Among 12 crystals of three elements, we look for a maximum zone-centre phonon frequency without LO shift of 263.9 cm⁻¹ within 20.0 cm⁻¹, computing each candidate with PET-OMat-S+D3(BJ) in UPET.

Earlier calculations give the volume per atom for every candidate, as the following table shows.

| candidate | volume per atom (Å³) |
|---|---|
| InSbS (C2/m) | 28.1 |
| LiGaC (half-Heusler) | 9.9 |
| Ga4In3As7 (R3m) | 25.4 |
| CaReH9 (P6_3/mmc) | 8.0 |
| Ga2AsP (P-4m2) | 21.5 |
| K2BrCl (R-3m) | 33.0 |
| GaIn2Se3 (C2/m) | 25.5 |
| Sc4InN5 (I4/mmm) | 11.5 |
| Pt3SnS8 (P-3m1) | 18.6 |
| TiSiC2 (P3m1) | 11.6 |
| AlGa2N3 (P-3m1) | 9.1 |
| Al5AsP4 (Imm2) | 20.7 |

Among crystals of three elements, a larger volume per atom has mostly gone together with a lower maximum zone-centre phonon frequency without LO shift in earlier results, and the search makes use of this.

Candidate one is K2BrCl, which yields 151.7 cm⁻¹. This is too low, so we take a crystal with a smaller volume per atom next: InSbS, whose volume per atom is 28.1 Å³. It gives 268.7 cm⁻¹. The value meets the target of 263.9 cm⁻¹ within the tolerance, so this crystal is the one we want.